Using PBE in GPAW, I looked for the biaxial strain in the (0001) plane that brings the in-plane stress of YTaCu8Ag2 (R3m) to -5.16 GPa, to within 0.50 GPa. Keep in mind that we can run it at -2, -1, +1 and +2 %, and at no other setting.

The first run was at +1 %, with a result of 2.29 GPa. The value so far is too high. Since more stretching needs more tensile stress, the next setting belongs on the side that corrects this, so I tried -2 %, which gives -5.15 GPa. This result is close enough to -5.16 GPa, so no further runs are needed. The search took two runs in total.